Calculations with vdW-DF-cx, run in SIESTA, are used here to find the biaxial strain in the (0001) plane that brings the density of Ag (P6_3/mmc) to 10.383 g/cm³ within 0.020 g/cm³. The calculations can only be run at a fixed set of settings: -1.2, 0, +1.2 and +2.4 %.

The first run, at -1.2 %, gives 10.693 g/cm³.

The result so far is too high, and physics points the way: stretching a crystal usually lowers its density. Moving accordingly to 0 % gives 10.533 g/cm³.

Drawing a straight line through the last two results points to roughly +1.1 %. The closest setting on offer, +1.2 %, yields 10.382 g/cm³.

That is within the tolerance, so the search ends after three runs.